Calculations with r2SCAN in VASP 6.6.1 were used to find the strain along [010] under uniaxial stress that brings the transverse strain of ReW3 (Immm) to 0.50 % within 0.05 %. The computed settings are restricted to -1.6, -0.8, +0.8 and +1.6 %.

The first run, at −0.8 %, gives 0.24 %. The value obtained so far is too low, and a crystal that is stretched in one direction usually shrinks across it. The search therefore moved to −1.6 %, where the result is 0.49 %. The deviation from the target of 0.50 % is within the tolerance, and the search ends after two runs.